It is to be determined at which pressure a volume per atom of 12.378 Å³ ± 0.020 Å³ is obtained for KLaHfTiO6 (F-43m). PBEsol calculations are run in VASP for this. The runs are restricted to 0, 2, 4, 6 and 8 GPa.

A starting run at 0 GPa yields 12.643 Å³. It is known that pressure lowers the volume per atom. With the current value too high, the search was therefore moved to 4 GPa, which gave 12.387 Å³. The result lies close enough to the target, and no further runs are needed. In total, two runs were made.